Matching of a target density within a set of crystals of two elements

Calculations with PBE in VASP are used to find, among 15 crystals of two elements, a crystal whose density equals 2.23 g/cm³ to within 0.50 g/cm³. Only one candidate is calculated at a time. The candidates are listed below together with their mean atomic masses, which are known in advance.

```
candidate   structure  mean atomic mass (u)
W3N2            P-62m                115.91
W3Bi       Cu3Au type                190.12
PtH2        CdI2 type                 65.70
Ta5Si            I422                155.47
ZnAu            P2_13                131.18
NbRe2          P6/mmm                155.11
BaAs7           Fm-3m                 82.72
Dy3Hf      Cu3Au type                166.50
CCl2            P-3m1                 27.64
Ti6Ge           P-62m                 51.40
Ta3Cu           Fm-3m                151.60
MoH6             Cmmm                 14.57
NaZr3      Cu3Au type                 74.17
MoSi7           P-43m                 36.57
ZnRe          WC type                125.80
```

In earlier results for crystals of two elements, the mean atomic mass and the density mostly increase together. This relation, limited to crystals of two elements, served as a guide in the search. A first calculation is performed for W3Bi and yields a density of 17.42 g/cm³. A crystal with a lower mean atomic mass is required because the result lies above the target. CCl2, with a mean atomic mass of 27.64 u, is calculated next and gives 2.21 g/cm³. This crystal is thus the one sought, and no further candidates were calculated. In total, two runs were made.